The pressure at which the density of TiNb4N5 (C2/m) reaches 7.997 g/cm³, within 0.010 g/cm³, was determined from PBEsol calculations performed with SIESTA 5.4.2. No runs are possible at settings other than 0, 3, 6 and 12 GPa.

A value of 7.853 g/cm³ resulted from the initial run at 0 GPa.
The value obtained so far was too low. Since pressure raises the density, the search moved to 3 GPa, which gave 7.925 g/cm³.
Linear estimation from the last two runs gives approximately 6.0 GPa. The calculation was therefore performed at 6 GPa, the nearest setting available, and gave 7.993 g/cm³.
This result agrees with the target within the tolerance, so that no further runs were required.

For reference, the runs discussed above are tabulated below in the order in which they were made.

```json
[
  {"pressure (GPa)": 0, "density (g/cm³)": 7.853},
  {"pressure (GPa)": 3, "density (g/cm³)": 7.925},
  {"pressure (GPa)": 6, "density (g/cm³)": 7.993}
]
```